Identifying, among crystals that contain silicon, a crystal with the required band gap

To identify, among 13 crystals that contain silicon, a crystal with a band gap of 2.47 eV to within 0.20 eV, PBE+D3(BJ) calculations in GPAW are carried out for one candidate after another. All structures had been relaxed beforehand at the PBEsol level. The following table lists the known mean atomic mass of all candidates.

| candidate | mean atomic mass (u) |
|---|---|
| ZnSiBi2 (I-42d) | 127.86 |
| Cd4SiSnO8 (F-43m) | 51.74 |
| SiO2 (C222_1) | 20.03 |
| MgSiN2 (R3m) | 20.10 |
| Si2GeN4 (P2_1/m) | 26.40 |
| Cd2SiGeN4 (P2_1) | 47.70 |
| ZnSiN2 (Pna2_1) | 30.37 |
| K2SiF6 (Fm-3m) | 24.47 |
| Si2Ge5Sn2Pb (C2) | 86.39 |
| Ga4SiSnO10 (Amm2) | 36.60 |
| AlAg12SiSb2 (Fmm2) | 99.56 |
| Si2Ge3C (P3m1) | 47.68 |
| In2SiGeO7 (Cm) | 40.21 |

Which candidate to try is decided with reference to crystals that contain silicon, for which earlier work shows that a higher mean atomic mass is mostly accompanied by a smaller band gap.

First in line is ZnSiN2, with a calculated band gap of 3.44 eV.

The value lies above the target, and Cd2SiGeN4, whose mean atomic mass of 47.70 u is higher, is tried next. The result is 1.41 eV.

The two most recent results, taken as lying on a straight line, indicate a mean atomic mass of approximately 38.65 u. In2SiGeO7, with 40.21 u, is closest to this and yields 2.57 eV.

This is the crystal that was looked for, and no further candidates need be examined.